The question: at which share of Li replaced by Na does the band gap of LiNbO3 (R3c) reach 2.655 eV, within 0.040 eV? Calculations with PBEsol in VASP 6.6.1 answer it. Only the settings 0, 25, 50, 75 and 100 % are open to us.

At 0 %, the first run yields 3.467 eV.
The first run used an extreme setting. Its value is too high. Only settings on one side remain. The next run uses 25 %. It gives 3.274 eV.
The value moved toward the target but did not reach it. We continue to 75 %, which gives 2.912 eV.
We moved in the right direction, but too little. The next setting, 100 %, goes further. The result is 2.667 eV.
This falls within the tolerance. No further runs are needed.